A crystal with the chosen surface energy among films with (11-20) faces

I am looking for a crystal among 13 films with (11-20) faces whose surface energy is 0.784 J/m², within 0.090 J/m². Each candidate is calculated in turn with PBEsol in Quantum ESPRESSO 7.5.

For each candidate, the table below lists the mean nearest-neighbour distance from earlier calculations.

| candidate | crystal structure | film | mean nearest-neighbour distance (Å) |
|---|---|---|---|
| Ga3In2P5(11-20) | R3m | 7.9 Å | 2.39 |
| MgZnO2(11-20) | P3m1 | 6.5 Å | 1.91 |
| AgPt(11-20) | R-3m | 6.9 Å | 2.68 |
| In2TeC(11-20) | R3m | 7.9 Å | 2.32 |
| Ti2C(11-20) | R-3m | 4.6 Å | 2.02 |
| WMoN2(11-20) | P-6m2 | 8.5 Å | 2.10 |
| Na3YCl6(11-20) | R-3 | 3.5 Å | 2.64 |
| HfMoN2(11-20) | P-6m2 | 5.9 Å | 2.07 |
| AlIn2Sb3(11-20) | P3m1 | 9.1 Å | 2.73 |
| Mn2SeS(11-20) | P3m1 | 8.0 Å | 2.38 |
| AgInTe2(11-20) | R3m | 4.6 Å | 2.71 |
| CoPtSeO(11-20) | R3m | 9.2 Å | 2.00 |
| PdAs2O6(11-20) | P-31m | 7.3 Å | 1.84 |

For films with (11-20) faces, earlier results suggest that a larger mean nearest-neighbour distance mostly goes with a lower surface energy, and the choice of candidates follows this. The first candidate is Ti2C(11-20), and its surface energy comes out as 3.162 J/m². Above target. The next choice is AlIn2Sb3(11-20), with a larger mean nearest-neighbour distance of 2.73 Å, giving 0.456 J/m². A linear estimate from the last two results gives a mean nearest-neighbour distance of about 2.64 Å. The closest remaining candidate is Na3YCl6(11-20) (2.64 Å). Its result is 0.216 J/m². The result for Na3YCl6(11-20) moved away from the target, against the rule of thumb, so mean nearest-neighbour distance is not all that matters. The search continues. Since the value is too low, a smaller mean nearest-neighbour distance is needed. Ga3In2P5(11-20) has 2.39 Å and gives 0.714 J/m². The target is met by Ga3In2P5(11-20), with 0.714 J/m², after four runs in all.